This search determines the strain along [0001] under uniaxial stress that gives Si2GeC (R3m) a Fermi velocity of 6.754 ×10⁵ m/s within 0.090 ×10⁵ m/s. Each run is a PBEsol calculation in Quantum ESPRESSO. Before the present calculations, each structure was relaxed with PBE. Results can be obtained for -0.5, 0, +0.5 and +1 %, and for no setting in between or beyond.

The first run, at 0 %, gives 6.225 ×10⁵ m/s.
The result lies below the target. With only one run the trend is unknown, so −0.5 % is tried next and gives 6.064 ×10⁵ m/s.
The change moved away from the target. A run on the other side, at +0.5 %, gives 6.490 ×10⁵ m/s.
From a straight line through the two latest points, the target lies at about +1.12 %. At +1 %, the nearest setting, the result is 6.950 ×10⁵ m/s.
The search ends without a setting inside the tolerance. Of the two neighbours +0.5 % and +1 %, which bracket 6.754 ×10⁵ m/s, the closer result comes from +1 %, with 6.950 ×10⁵ m/s. Interpolating linearly between them gives about +0.79 %.